Calculations with LDA in SIESTA 5.4.2 are used to find, among 13 crystals that contain selenium, one with a minimum direct gap of 1.180 eV within 0.060 eV. Each calculation treats a single candidate. The geometries on which these values rest were obtained by relaxation with r2SCAN.

The table below gives the known mean atomic mass of every candidate.

```
candidate    structure  mean atomic mass (u)
Zn2SeS              Cm                  60.4
Cd2Pb3Se5         C2/m                 124.1
IrSnSe          P2_1/c                 130.0
TlBiSe2         I4/mcm                 142.8
Ge2SnTe2Se          Cm                  99.7
SrGa2Se4          Cccm                  77.6
Zn2Cd4Te5Se       Pmm2                 108.1
ZnIn4CdSe8          C2                  90.6
Zn2Pb2SeS3        P3m1                  90.0
Zn5PbSe6          P3m1                  84.0
Pb4TeSeS2         C2/m                 137.4
GaTlSe2         I4/mcm                 108.0
NaHSeO4         P2_1/c                  23.9
```

Within crystals that contain selenium, those with a higher mean atomic mass have in earlier results mostly shown a smaller minimum direct gap. The next candidate is chosen with this in mind. IrSnSe is calculated first and gives 0.820 eV. The value lies below the target. Choosing a lower mean atomic mass, the next candidate is Cd2Pb3Se5 at 124.1 u, giving 1.147 eV. Since this crystal matches the target of 1.180 eV, the search concludes with it.